Here 13 crystals of space group P-3m1 are screened for a volume per atom of 24.0 Å³, with a tolerance of 0.7 Å³, by calculating one candidate after the other with vdW-DF-C09 in SIESTA 5.4.2. The mean atomic mass is already known for every candidate and is listed below.

```json
[
  {"candidate": "Mg3Sb2", "mean atomic mass (u)": 63.29},
  {"candidate": "LiMo3Te6", "mean atomic mass (u)": 106.04},
  {"candidate": "LaAl2Ge2", "mean atomic mass (u)": 67.63},
  {"candidate": "ZrAlN2", "mean atomic mass (u)": 36.55},
  {"candidate": "AlMoN2", "mean atomic mass (u)": 37.74},
  {"candidate": "In2O3", "mean atomic mass (u)": 55.53},
  {"candidate": "GaSbBr", "mean atomic mass (u)": 90.46},
  {"candidate": "Cd3Te2Se", "mean atomic mass (u)": 111.90},
  {"candidate": "NiH2O2", "mean atomic mass (u)": 18.54},
  {"candidate": "BaAg2S2", "mean atomic mass (u)": 83.44},
  {"candidate": "Mg3P2", "mean atomic mass (u)": 26.97},
  {"candidate": "Lu2GaInO6", "mean atomic mass (u)": 63.05},
  {"candidate": "HfSeS", "mean atomic mass (u)": 96.51}
]
```

For crystals of space group P-3m1, earlier results show that the volume per atom is mostly larger where the mean atomic mass is higher, so the search follows that trend.

Lu2GaInO6 was calculated first and gives a volume per atom of 13.6 Å³. Being too low, this calls for a candidate with a mean atomic mass that is higher. LiMo3Te6, at 106.04 u, gives 23.6 Å³. This is the one we were after, which ends the search after two runs.